The question is which biaxial strain in the (001) plane gives PbTiO3 (P4mm) an electronic permittivity of 6.262, within a tolerance of 0.005. Each step is a calculation with PBEsol, carried out in Quantum ESPRESSO 7.5. All values refer to crystal structures that were relaxed beforehand with PBE. Because runs can only be performed at -1, -0.5, 0, +0.5 and +1 %, the question comes down to choosing among these settings.

A first calculation at 0 % yields 6.233. Since the value is too low and the direction is not yet known, a second run is made at +1 %. It yields 6.295.

A linear estimate from the last two runs points to roughly +0.47 %, so the next run uses the nearest available setting, +0.5 %, and yields 6.260. That is within the tolerance, so the search ends there, after three runs.